Calculations with PySCF at the LDA level were carried out candidate by candidate to find which of 8 crystals of three elements has a band gap of 3.118 eV within 0.050 eV. All calculations were carried out on structures that had been relaxed beforehand using PBE. Each candidate's mean atomic mass, known in advance, is listed below.

| candidate | mean atomic mass (u) |
|---|---|
| TaPbSe2 (P-6m2) | 136.5 |
| Al5Sb2P3 (C2) | 47.1 |
| Sn4Se5S3 (Cm) | 80.5 |
| CaReH9 (P6_3/mmc) | 21.4 |
| AlGa2As3 (P3m1) | 65.2 |
| Nb6AlIn (Pm-3) | 87.4 |
| AlGa5P6 (P3m1) | 46.8 |
| GaIn3N4 (Pm) | 58.8 |

Since earlier results for crystals of three elements show that a higher mean atomic mass mostly goes with a smaller band gap, the candidates are chosen with this in mind. Calculated first, GaIn3N4 has a band gap of 0.000 eV. The value lies below the target, and the next candidate, CaReH9, has a lower mean atomic mass of 21.4 u. It yields 3.087 eV. As this value agrees with 3.118 eV within the tolerance, this is the crystal sought, and the search ends here.